The pressure at which Li2Se (antifluorite) reaches the wanted isotopically pure lattice thermal conductivity at 300 K

The question was at which pressure the isotopically pure lattice thermal conductivity at 300 K of Li2Se (antifluorite) reaches 30.8 W/(m K), to within 1.0 W/(m K). I've tried to answer it with PBEsol calculations in GPAW. Bear in mind that the only settings available for runs are 0, 2, 4, 6 and 8 GPa.

At 0 GPa, the starting point, the result was 12.4 W/(m K). The opening run took the setting at one limit of the range and fell short. Every remaining candidate therefore lay on one side, and 2 GPa came next, giving 18.3 W/(m K). A straight line through the last two runs reaches the target at about 6.2 GPa. The nearest available setting is 6 GPa, which gave 31.1 W/(m K). That falls within the tolerance, so no further runs were needed.